The aim here is to find the biaxial strain in the (11-20) plane at which Mg2PBr (R3m) has a band gap of 1.32 eV, within 0.01 eV. The calculations use G0W0@PBE in VASP. These calculations start from structures that were relaxed with PBE beforehand. The available runs cover -3, -2, -1 and 0 %, and nothing in between or beyond.

Starting at 0 %, we get 1.36 eV. An extreme setting was tried first. The value there is too high. Only one direction is left open. Setting -1 % is run next. It yields 1.30 eV. Between the neighbouring settings -1 % and 0 % the result passes the target of 1.32 eV, but both miss it by more than the tolerance. So no setting fits. The closest one is -1 %, with 1.30 eV, and a straight line between the two results crosses the target at about -0.7 %.